Calculations with PBEsol, performed with VASP, are used to establish at which share of B replaced by Al the longitudinal speed of sound of BP (zinc blende) comes to 7.90 km/s within 0.20 km/s. The settings open to calculation are restricted to 0, 25, 50, 75 and 100 %.

At 0 %, the first run yields 11.35 km/s. The first run was made at the outermost setting available, and the value it gave lies above the target. Only settings on one side therefore remain, and the next run is made at 50 %, which gives 9.03 km/s. A linear estimate from the last two runs places the target at about 74 %. The run is therefore made at 75 %, the nearest available setting, and yields 8.45 km/s. From a straight line through the two most recent results, the target is expected at about 99 %. At 100 %, the closest setting available, 7.93 km/s is obtained. With this result the target of 7.90 km/s is reached within the tolerance, and the search is ended.